## Finding the biaxial strain in the (001) plane that gives Cs2PtCl6 (Fm-3m) a chosen mean nearest-neighbour distance

We want the biaxial strain in the (001) plane that brings the mean nearest-neighbour distance of Cs2PtCl6 (Fm-3m) to 2.6107 Å, to within 0.0004 Å. Calculations with PBEsol in VASP 6.6.1 are used to find it. The workflow can run calculations only at -1.5, -0.75, 0, +0.75 and +1.5 %.

We start at 0 % and obtain 2.6090 Å.

The next run uses +0.75 %. It was chosen because the value so far is too low and because stretching a crystal usually moves its atoms apart. The result is 2.6099 Å.

Fitting a straight line to the last two runs places the target at about +1.42 %. We take +1.5 %, the nearest available setting, which yields 2.6108 Å.

With that, the target is reached within the tolerance and the workflow stops.

All runs described so far are summarized below, listed in the order they were performed.

```
strain (%)  mean nearest-neighbour distance (Å)
0                                        2.6090
0.75                                     2.6099
1.5                                      2.6108
```